The question for this part of the work was which of 16 films with (001) faces reaches an electron affinity of 1.67 eV, within 0.20 eV. We answered it with r2SCAN calculations in the unnamed code, one candidate after another. For each of the candidates, the band gap is available from previous calculations, as shown below.

```
candidate        crystal structure                     film  band gap (eV)
LaYO3(001)                    C2/m                   11.4 Å            4.0
GeO2(001)                   rutile                   10.2 Å            1.4
ZrHfO4(001)                P-42_1m                    6.4 Å            4.6
BaO2(001)                   I4/mmm                   10.3 Å            2.8
Sr2NF(001)                   Fd-3m                    7.9 Å            1.1
PtSbAs(001)                  P2_13                   12.4 Å            0.2
CaSO4(001)                    Cmcm                   10.5 Å            6.3
SrHfO3(001)                   Pnma                    5.7 Å            3.7
ScAl2InO6(001)              P2_1/c                    7.7 Å            2.1
Rb3B3H8Cl4(001)                  –  10 Å, Cl at the surface            1.7
RuWO4(001)                 P-42_1m                    5.7 Å            0.8
GaInO3(001)                   C2/m                   11.8 Å            1.1
LuGaO3(001)                   C2/m                   11.9 Å            2.2
Ag2CO3(001)                 P2_1/m                    9.8 Å            1.4
YSc2N3(001)                   Cmcm                    9.3 Å            0.6
Bi2SO2(001)                   Pnnm                    5.7 Å            0.4
```

Within films with (001) faces, earlier results show the band gap and the electron affinity moving in opposite directions for the most part, with a larger band gap mostly meaning a smaller electron affinity, and this informed the order of the search.

The search opened with RuWO4(001), which gave 4.90 eV. That was higher than wanted, so the search continued with LaYO3(001), which has a larger band gap at 4.0 eV. Its result was 1.22 eV. A linear estimate from the latest two points places the target at a band gap of about 3.6 eV, and SrHfO3(001), whose band gap of 3.7 eV is closest among those left, gave 1.74 eV. This is the crystal that was sought, so the search ended here after three runs.